# NbBiTe4 (Pmn2_1): which share of Te replaced by Se gave the formation energy we were after

The question was at which share of Te replaced by Se the formation energy of NbBiTe4 (Pmn2_1) would reach -0.25 eV/atom, within 0.01 eV/atom, and we answered it with PBE+D3(BJ) calculations in GPAW 26.7.0. Only the settings 0, 25, 62.5, 87.5 and 100 % are admissible for the calculations.

Our first try was at 62.5 %, which came out at -0.37 eV/atom. The value was below the target, but a single point did not show the direction, so we tried 25 % next and got -0.25 eV/atom. This was close enough to -0.25 eV/atom, so no further runs were needed.